# Nb (bcc): volume per atom against pressure

Which pressure brings the volume per atom of Nb (bcc) to 16.2 Å³? We accept results within 0.1 Å³. Each run is done with the unnamed code at the PBEsol level. Runs are only possible at 0, 5, 10, 15 and 20 GPa.

The search begins at 0 GPa, with a result of 17.5 Å³. So far the result is too high. From physics, pressure lowers the volume per atom. The next setting is chosen on the side this points to. 10 GPa gives 16.6 Å³. A linear estimate from the last two points puts the target near 14.4 GPa. We run 15 GPa, the closest setting. It gives 16.3 Å³. The result falls within the tolerance. The search is done, with three runs in total.